One at a time, 15 crystals of four elements are calculated with SevenNet-l3i5 in SevenNet 0.13.0 until one gives a Debye temperature of 292 K within 10 K. The table below lists the mean nearest-neighbour distance of each candidate, known from earlier calculations.

\begin{tabular}{lrr}
\hline
candidate & structure & mean nearest-neighbour distance (Å) \\
\hline
TiAl2Mo3C2 & P3m1 & 2.2786 \\
CrCoNi2B4 & Pm & 1.9486 \\
Zn2In2CdO6 & R3m & 2.0708 \\
Y2TaNbO8 & C2 & 1.9777 \\
Ni3CuAg2Sn2 & Pmm2 & 2.6477 \\
MgCd2Hg3O6 & Cm & 2.1593 \\
Zr3Hf3AlGe & R-3 & 2.7775 \\
Zn2SiGeAs4 & Ama2 & 2.4049 \\
Na2TaNbO6 & Pm & 2.0500 \\
La2AlBiO6 & R-3 & 2.0829 \\
Pd2Pt2GeSn & Pmmm & 2.5859 \\
K4ZrHfF12 & C2 & 2.2372 \\
In4SbAsP2 & Pmm2 & 2.6505 \\
In2SiSnO7 & Cm & 1.8489 \\
MgZrInC & P-6m2 & 2.5105 \\
\hline
\end{tabular}

For crystals of four elements, earlier results show that a larger mean nearest-neighbour distance mostly goes with a lower Debye temperature. This trend guides the choice of the next candidate.

1. The calculation for TiAl2Mo3C2 comes first and returns 445 K.
2. A larger mean nearest-neighbour distance is needed, and In4SbAsP2 (2.6505 Å) is calculated next, returning 231 K.
3. The linear estimate for mean nearest-neighbour distance is about 2.5445 Å. Of the remaining candidates, MgZrInC (2.5105 Å) is nearest and returns 285 K.

This identifies the crystal sought, which concludes the search.